To find a crystal with a mean nearest-neighbour distance of 3.2064 Å, within 0.0400 Å, among 9 crystals that contain strontium, we calculate the mean nearest-neighbour distance of the candidates one by one, with rVV10 in the unnamed plane-wave code.

For every candidate we already have the mean atomic mass, and the table gives it.

| candidate | mean atomic mass (u) |
|---|---|
| SrCdPF (P4/nmm) | 62.50 |
| SrSnTeSe2 (R3m) | 98.37 |
| SrPbO2 (Pmc2_1) | 81.70 |
| Sr2HfSnO6 (P4/mmm) | 56.84 |
| SrZrSnPbO6 (F-43m) | 60.07 |
| Sr2GeSnF8 (P4mm) | 43.21 |
| Sr2TaBiO6 (Pmm2) | 66.12 |
| Sr2Bi2Te5 (P-3m1) | 136.80 |
| SrAlSiH (P3m1) | 35.92 |

We are guided by earlier results for crystals that contain strontium, in which those with a higher mean atomic mass mostly show a larger mean nearest-neighbour distance.

1. The first candidate is SrAlSiH, and its mean nearest-neighbour distance comes out as 2.1226 Å.
2. That is too low, so we turn to a crystal with a higher mean atomic mass: Sr2Bi2Te5, whose mean atomic mass is 136.80 u. It gives 3.2161 Å.

With this crystal the target of 3.2064 Å is met, and the search ends after two runs.